### Finding the strain along [010] under uniaxial stress that gives MgZnO2 (C2/m) a chosen volume per atom

This section looks for the strain along [010] under uniaxial stress at which MgZnO2 (C2/m) has a volume per atom of 9.534 Å³. A deviation of 0.007 Å³ is allowed. The calculations use r2SCAN+D3(BJ)-ATM in the unnamed code. Results can be computed for 0, +1, +2 and +3 %, but not for any other setting.

The first calculation is at 0 %. The result is 9.436 Å³.

So far the result is too low. Since stretching a crystal usually gives it more volume, the next setting should be +1 %. The run with +1 % gives 9.485 Å³.

A straight line through the last two runs reaches the target at about +2.0 %. The nearest available setting is +2 %. It gives 9.533 Å³.

This value is close enough to 9.534 Å³. No further runs are needed.

The table below lists all runs described above, in the order they were made.

| strain (%) | volume per atom (Å³) |
|---|---|
| 0 | 9.436 |
| 1 | 9.485 |
| 2 | 9.533 |